**Locating a chosen volume per atom among crystals of three elements**

Among 12 crystals of three elements, we look for one whose volume per atom comes to 27.598 Å³, allowing 0.700 Å³. The volume per atom is obtained with PET-MAD-S 1.6 in UPET, candidate by candidate. The table below lists the mean atomic mass of each candidate, which is already known.

```json
[
  {"candidate": "InBBi2", "structure": "R3m", "mean atomic mass (u)": 135.9},
  {"candidate": "HfCuN2", "structure": "P3m1", "mean atomic mass (u)": 67.5},
  {"candidate": "VWN", "structure": "P4/nmm", "mean atomic mass (u)": 82.9},
  {"candidate": "AlIn3Sb4", "structure": "Amm2", "mean atomic mass (u)": 107.3},
  {"candidate": "SiGe2Sn", "structure": "P3m1", "mean atomic mass (u)": 73.0},
  {"candidate": "YPt2Si2", "structure": "P4/nmm", "mean atomic mass (u)": 107.0},
  {"candidate": "AlGa2As3", "structure": "P-4m2", "mean atomic mass (u)": 65.2},
  {"candidate": "GePb6C5", "structure": "R3", "mean atomic mass (u)": 114.7},
  {"candidate": "WMoO4", "structure": "Cmmm", "mean atomic mass (u)": 57.3},
  {"candidate": "Mg3SeS2", "structure": "P-6m2", "mean atomic mass (u)": 36.0},
  {"candidate": "Mg2SiO4", "structure": "spinel", "mean atomic mass (u)": 20.1},
  {"candidate": "AlAuS2", "structure": "I-42d", "mean atomic mass (u)": 72.0}
]
```

Previous results for crystals of three elements indicate that a higher mean atomic mass mostly comes with a larger volume per atom. Candidates are chosen with this in mind. The first candidate is HfCuN2, whose volume per atom comes out at 11.515 Å³. Being too low, the value points to a higher mean atomic mass. Accordingly, InBBi2 (135.9 u) is calculated next, giving 27.608 Å³. Here the target of 27.598 Å³ is met, and the crystal in question has been found after two runs.